### Finding among crystals that contain germanium a crystal with a given effective hole mass

The target is an effective hole mass of 4.57 mₑ, within 0.09 mₑ, and the candidates are 10 crystals that contain germanium. Calculations with r2SCAN+rVV10 in VASP 6.6.1 are run for one candidate after another. Previous calculations have determined the minimum direct gap of each candidate. These values are collected in the table below.

```
candidate     structure  minimum direct gap (eV)
Mg2ZnGe3O6           Pm                    1.958
GeBiSb3Te7         P3m1                    0.462
GePbO2             P4mm                    2.269
CdGe2SnO7            C2                    2.764
SiGe        zinc blende                    2.209
ScGe2BiTe5         P3m1                    0.716
ZrGeO4            I-4m2                    3.979
CdGeO2             P4mm                    1.398
GeSn3Se4             Pm                    1.176
Ge4TeSe3         P2_1/m                    0.864
```

For crystals that contain germanium, earlier results indicate that the effective hole mass is mostly larger where the minimum direct gap is larger. The search uses this to decide which candidate to try.

The first candidate is GeSn3Se4, with a calculated effective hole mass of 0.29 mₑ. To bring the value up, the next candidate should have a larger minimum direct gap. The choice is ZrGeO4, at 3.979 eV, which gives 4.59 mₑ. That meets the target of 4.57 mₑ within the tolerance, and the search stops after two runs.